**Determination of the strain along [001] under uniaxial stress that gave Zn6WTeN8 (Pm) the wanted uniaxial stress**

The task was to find the strain along [001] under uniaxial stress at which the uniaxial stress of Zn6WTeN8 (Pm) reached 4.56 GPa, within 0.40 GPa. This was determined with PBEsol calculations in VASP. No runs could be made outside the settings -2.4, -1.2, +1.2 and +2.4 %.

A first calculation at -2.4 % returned -4.26 GPa. Because more stretching needs more tensile stress, and because the value so far was too low, the search continued with -1.2 %. This run gave -2.15 GPa. By linear estimate from the two latest runs, the target lay near +2.6 %. The next run used +2.4 % and gave 4.38 GPa. The tolerance was met, and the search ended here.